## Finding the share of B replaced by Ga that gives BN (P6_3/mmc) a wanted maximum gap near the Fermi level

For BN (P6_3/mmc), we look for the share of B replaced by Ga that brings the maximum gap near the Fermi level to 4.3 eV, within 0.1 eV. Each setting is calculated with r2SCAN, using the unnamed plane-wave code. These values rest on structures relaxed earlier with r2SCAN+rVV10. The calculations are limited to 0, 3.12, 5.56 and 12.5 %, and no other settings are possible.

Run 1 is at 0 %. It gives 4.8 eV. Next run: 3.12 %, which gives 4.3 eV. It was chosen because the first run used a setting at one end of the range and gave too high a value, so all remaining candidates lie on one side. That is close enough to the target 4.3 eV, and the search ends after two runs.